## Finding the pressure at which Gd2WSiO8 (I-4) reaches a given density

A value of the pressure is looked for at which the density of Gd2WSiO8 (I-4) lies within 0.020 g/cm³ of 7.822 g/cm³. The calculations are done in VASP with PBEsol. Calculations can be run only at the following settings: 0, 2, 4 and 8 GPa.

First, the calculation is run at 0 GPa, giving 7.635 g/cm³. So far the result is too low. It is known that pressure raises the density. Accordingly, 4 GPa is tried next, and 7.823 g/cm³ is obtained. The required accuracy has been reached, and the search is finished with two runs. For exactly 7.822 g/cm³, a setting of about 3.98 GPa would be needed, if the runs are interpolated.